# Finding the biaxial strain in the (001) plane that gives ZnS (zinc blende) a chosen minimum direct gap

For ZnS (zinc blende), we look for the biaxial strain in the (001) plane at which the minimum direct gap comes to 3.422 eV, within 0.002 eV. Each run is a calculation with HSE06@PBE in GPAW. Before these calculations, the structures had been relaxed with another method, PBEsol. Calculations are available only at the following settings: -1, -0.5, 0, +0.5 and +1 %.

At 0 %, the first calculation gives 3.412 eV. The result is too low, but one run says nothing about the direction. A second run at −0.5 % gives 3.418 eV. From a straight line through the two most recent results, the target lies at about −0.83 %. So the next run is at −1 %, the nearest available setting. It gives 3.423 eV. That is close enough to 3.422 eV, and the search stops after three runs.